Aim: find which of 8 crystals of three elements reaches an effective electron mass of 0.613 mₑ, give or take 0.020 mₑ. Method PW91, program Elk 10.4.9, one crystal at a time. I did not relax the structures with the method used for these numbers. They were relaxed with PBEsol first. The band gap of every candidate is known from earlier calculations. I list them here.

| candidate | band gap (eV) |
|---|---|
| Al2SbAs (P3m1) | 0.326 |
| GaAlP2 (P3m1) | 1.508 |
| CsRb3H4 (Pm-3m) | 2.469 |
| Al3As2P (P3m1) | 1.398 |
| LaScO3 (P3m1) | 3.591 |
| Cs3RbH4 (Pm-3m) | 1.818 |
| TiNiSi (half-Heusler) | 0.798 |
| BaClF (P4/nmm) | 5.387 |

Among crystals of three elements, a larger band gap has mostly gone with a larger effective electron mass in earlier results, so I let the band gap guide my choice.

The first crystal I calculate is LaScO3, with an effective electron mass of 1.050 mₑ.

Too high. I switch to a smaller band gap, choosing Al3As2P at 1.398 eV: 0.325 mₑ.

Drawing a straight line through the last two points, I expect the target near a band gap of 2.269 eV. I take CsRb3H4 (2.469 eV) and get 0.483 mₑ.

Stopping the search. The rule I followed, together with the results so far, points to a band gap between 2.469 eV and 3.591 eV for the crystal I am after. I have no untried candidate in that window. Of everything I computed, CsRb3H4 came closest, at 0.483 mₑ.